**Finding the share of Se replaced by Te that gives Ge3PbSe3S (Pm) a chosen density**

This example asks at which share of Se replaced by Te the density of Ge3PbSe3S (Pm) equals 6.20 g/cm³, to within 0.02 g/cm³. We answer it by calculations in VASP 6.6.1 with rev-vdW-DF2. Calculations are available only at the following settings: 0, 33.3, 66.7 and 100 %.

The search begins at 0 %, where the result is 5.97 g/cm³. Since the first run already sat at one end of the range of settings and its value was too low, the remaining candidates all lie on one side of it. Of these, 66.7 % comes next, and it gives 6.19 g/cm³. The search therefore ends after two runs, since the result is within the tolerance.